A crystal is sought among 15 crystals that contain tin whose minimum direct gap lies within 0.200 eV of 1.795 eV. The candidates are calculated in turn with HSE06, run in VASP. Values of volume per atom, known from earlier calculations, are as follows for each candidate.

\begin{tabular}{lr}
\hline
candidate & volume per atom (Å³) \\
\hline
CaSn2O5 (C2/c) & 14.14 \\
SrSnO3 (cubic perovskite) & 13.37 \\
SnS (Cmcm) & 24.47 \\
BaSnF6 (R-3m) & 15.44 \\
Ba2ZrSnO6 (Fm-3m) & 14.35 \\
Sr2ZrSnO6 (P4/mmm) & 13.79 \\
CsSnI3 (Cmcm) & 46.34 \\
Sn3PbTe4 (Pm-3m) & 32.71 \\
MgAg2SnTe3S (Cc) & 31.02 \\
SiSnPb2P4 (I-4) & 24.80 \\
SiGe2Sn (Pmm2) & 24.92 \\
ScTaSn2O6 (Fm-3m) & 13.28 \\
SnS2 (Fd-3m) & 23.53 \\
SnO2 (P1) & 27.81 \\
HfCd2Cu4SnS8 (Amm2) & 21.49 \\
\hline
\end{tabular}

For crystals that contain tin, earlier results suggest that a larger volume per atom usually comes with a smaller minimum direct gap, so the choice follows that trend.

The search begins with SiSnPb2P4, and the result is 0.779 eV. The result is below the target. The next candidate should have a smaller volume per atom, and HfCd2Cu4SnS8 (volume per atom 21.49 Å³) gives 1.709 eV. Since this value is within the tolerance of the target, the crystal is the one sought, found after two runs.